A search over the biaxial strain in the (001) plane for a wanted density of Na3AsSe3 (P2_13)

We look for the biaxial strain in the (001) plane that brings the density of Na3AsSe3 (P2_13) to 3.50 g/cm³ within 0.01 g/cm³, calculating with PET-MAD-S 1.6 in UPET. We can perform runs at -2.4, -1.2, 0, +1.2 and +2.4 %, but at no other settings.

We begin at 0 %, which yields 3.59 g/cm³. The value so far is too high. Since stretching a crystal usually lowers its density, the next run moves to +2.4 %, which gives 3.49 g/cm³. That is within the tolerance, and no further run is needed. Interpolation between the calculated points suggests that 3.50 g/cm³ is met exactly at about +2.16 %.